Using PBE in Quantum ESPRESSO 7.5, I looked for the biaxial strain in the (001) plane that brings the mean nearest-neighbour distance of Cs2IBr (P4/mmm) to 3.8782 Å, to within 0.0020 Å. Keep in mind that we can run it at -1.5, -1, -0.5 and 0 %, and at no other setting.

At 0 %, the first calculation gave 3.8890 Å. Up to now the value is too high. It is known that stretching a crystal usually moves its atoms apart. Following that, the search moves on to -1 %, where the result is 3.8671 Å. Going by a straight line through the last two points, the target should be reached near -0.49 %. The nearest available setting, -0.5 %, gave 3.8779 Å. This result is close enough to 3.8782 Å, so no further runs are needed. The search took three runs in total.